The goal is a volume per atom of 28.481 Å³ for K3TeF (Pm-3m), within 0.080 Å³. We change the share of F replaced by H and calculate the volume per atom with PBEsol, using GPAW 26.7.0. You can run the calculation at 0, 33.3, 66.7 and 100 %, but at no other setting.

The search starts at 0 %, with a result of 28.344 Å³. The result of the first run, at an end setting, is too low. This leaves settings on one side only. So 66.7 % is the next choice. It gives 29.104 Å³. Between 0 % and 66.7 % the target must be crossed. So the next run is at 33.3 %. This gives 28.732 Å³. No setting meets the tolerance. The neighbouring settings 0 % and 33.3 % give results on either side of 28.481 Å³. The better of the two is 0 %, at 28.344 Å³. Linear interpolation puts the target near 12 %.

The next table shows every run described above, in order.

```
share replaced (%)  volume per atom (Å³)
0                                 28.344
66.7                              29.104
33.3                              28.732
```